Calculations with PBEsol in VASP, one candidate at a time, should find which of 12 crystals of space group R-3m has a density of 2.6 g/cm³ within 0.3 g/cm³.

For every candidate, we already know the mean atomic mass, listed here:

<table>
<tr><th>candidate</th><th>mean atomic mass (u)</th></tr>
<tr><td>Zr2HfGeO8</td><td>46.8</td></tr>
<tr><td>Hf4TaC2N3</td><td>96.1</td></tr>
<tr><td>AlCuSe2</td><td>62.1</td></tr>
<tr><td>Ca3Mn2O8</td><td>27.5</td></tr>
<tr><td>Lu</td><td>175.0</td></tr>
<tr><td>LuZr2B6</td><td>46.9</td></tr>
<tr><td>P2TeSe</td><td>67.1</td></tr>
<tr><td>LiPd</td><td>56.7</td></tr>
<tr><td>InAgCl2</td><td>73.4</td></tr>
<tr><td>CaMgS2</td><td>32.1</td></tr>
<tr><td>CsKCl2</td><td>60.7</td></tr>
<tr><td>MgCdS2</td><td>50.2</td></tr>
</table>

To choose among the candidates, the search uses what earlier results show for crystals of space group R-3m, namely that a higher mean atomic mass mostly comes with a higher density. The search starts with Hf4TaC2N3, whose density comes out as 14.0 g/cm³. This is too high, so the next candidate has a lower mean atomic mass: CaMgS2, with 32.1 u. It gives 2.7 g/cm³. So the search ends here, with the crystal it looks for.